Among 8 crystals of space group R3m, one with a band gap of 2.8 eV is wanted. Results within 0.1 eV count as a match. The band gap comes from PBE0@PBE calculations in GPAW, done for one candidate after another. Before these calculations, all structures were relaxed with r2SCAN. For all candidates, the mean atomic mass is already available. The following table lists it.

<table>
<tr><th>candidate</th><th>mean atomic mass (u)</th></tr>
<tr><td>Bi3AsSe3</td><td>134</td></tr>
<tr><td>Al2SbAs</td><td>63</td></tr>
<tr><td>CdHgS2</td><td>94</td></tr>
<tr><td>KNO3</td><td>20</td></tr>
<tr><td>Al4Cd2S7O</td><td>41</td></tr>
<tr><td>AlBiO3</td><td>57</td></tr>
<tr><td>Na2Hf3Cl8</td><td>67</td></tr>
<tr><td>GeSnSeS</td><td>76</td></tr>
</table>

The choice of candidate follows earlier results. For crystals of space group R3m, the band gap mostly falls as the mean atomic mass rises. First, CdHgS2 is calculated. The result is 1.7 eV. This result is too low. So the next candidate should have a lower mean atomic mass. I chose Na2Hf3Cl8, with a mean atomic mass of 67 u. It gives 1.7 eV. Since the value is too low, the search moves to a lower mean atomic mass. The next candidate is AlBiO3, with 57 u. It gives 4.8 eV. Following a linear estimate, the target should lie at a mean atomic mass of about 63 u. No remaining crystal is closer to this than Al2SbAs, at 63 u. Its result is 1.8 eV. After four runs, no matching crystal was found. The search rule and the earlier results set the expected mean atomic mass between 57 u and 63 u. However, no untried candidate has a mean atomic mass in this interval. The nearest result belongs to Al2SbAs, with a value of 1.8 eV.